**Which of the crystals of space group Cm meets a target density**

This search looks for a density of 5.12 g/cm³, within 0.10 g/cm³, among 9 crystals of space group Cm, calculating one candidate at a time with PBE in VASP. Each candidate's mean atomic mass is known in advance and listed below.

| candidate | mean atomic mass (u) |
|---|---|
| Al4B3P7 | 26 |
| Zr3GeSn2 | 97 |
| AlGa3O6 | 33 |
| Al4W | 58 |
| Ga4InAs4P | 72 |
| Ga3InAs4 | 78 |
| AlIn5P6 | 66 |
| Nb3W4 | 145 |
| MgCo5O6 | 35 |

Among crystals of space group Cm, earlier results link a higher mean atomic mass to a higher density in most cases. The search uses this.

First calculated is Zr3GeSn2: 7.30 g/cm³. Too high, so the search moves to a lower mean atomic mass and takes Ga4InAs4P (72 u), which yields 4.97 g/cm³. The last two results, joined by a straight line, place the target at a mean atomic mass of about 74 u. Ga3InAs4, at 78 u, is nearest and gives 5.13 g/cm³. Ga3InAs4 meets the target with 5.13 g/cm³, after three runs.